Calculations with GPAW 26.7.0 at the PBEsol level are applied to 12 crystals that contain bismuth, one at a time, to find a crystal whose formation energy is -0.34 eV/atom within 0.08 eV/atom.

The mean nearest-neighbour distance of each candidate is known from earlier calculations and is listed in the following table.

| candidate | structure | mean nearest-neighbour distance (Å) |
|---|---|---|
| BiCN2F | Cmcm | 1.680 |
| CaAuBi | half-Heusler | 2.968 |
| CuBiS2 | Pnma | 2.357 |
| InBiSe | P3m1 | 2.962 |
| ScMn2BiO6 | R3 | 2.026 |
| Sr2FeBiO6 | Fm-3m | 2.107 |
| TiAl2BiO6 | R3 | 1.952 |
| MgMnBi | half-Heusler | 2.809 |
| TlBiTeSe | R3m | 3.053 |
| Bi3Se2S | P-3m1 | 2.966 |
| Li2LuBiS4 | C2/m | 2.678 |
| Bi3Sb5 | R3m | 2.956 |

Since earlier results for crystals that contain bismuth show that those with a larger mean nearest-neighbour distance mostly have a higher formation energy, the mean nearest-neighbour distance of each candidate offered a guide to where its formation energy would lie. The first calculation, for MgMnBi, returns 0.22 eV/atom. Because the last value is too high, CuBiS2 is chosen next for its smaller mean nearest-neighbour distance of 2.357 Å, yielding -0.33 eV/atom. The calculation for CuBiS2 gives -0.33 eV/atom, which meets the target, so two runs suffice.